Which of 11 single layers has an electron affinity of 4.23 eV, within 0.07 eV? We calculated the electron affinity with rSCAN in VASP, one candidate at a time. The structures used here had been relaxed with PBEsol.

Earlier calculations give the band gap of every candidate. These values are listed below.

| candidate | band gap (eV) |
|---|---|
| GaSe | 2.423 |
| BiCl3 | 3.844 |
| ZnSnBr6 | 2.472 |
| GaS | 3.014 |
| As2Se3 | 1.644 |
| ZnSnI2Br4 | 1.867 |
| YCl3 | 5.678 |
| WMoSe4 | 1.661 |
| GaIn2Te3 | 1.906 |
| GaTe | 1.761 |
| As2O3 | 4.579 |

For single layers, earlier results show that the electron affinity is mostly smaller where the band gap is larger. The search made use of this. We began with YCl3, which gives 3.13 eV. The value is too low. The next candidate, BiCl3, has a smaller band gap of 3.844 eV and gives 4.21 eV. The result lies within the tolerance. This crystal is the one sought for a target of 4.23 eV, found after two runs.